# ZrHf2Pb3O9 (P4/mmm): adjusting pressure to reach a required lattice parameter c

Problem: determine the pressure that gives ZrHf2Pb3O9 (P4/mmm) a lattice parameter c of 12.2411 Å ± 0.0100 Å. Method: LDA, as run in SIESTA. The admissible settings are 0, 2.5, 5 and 10 GPa, and no values between them are computed.

We begin at 0 GPa, which yields 12.2880 Å.

Result so far: too high. Physical basis for the next step: pressure usually shortens the lattice parameters. Next setting: 2.5 GPa, giving 12.2362 Å. This agrees with the target of 12.2411 Å to within the tolerance, which ends the search after two runs.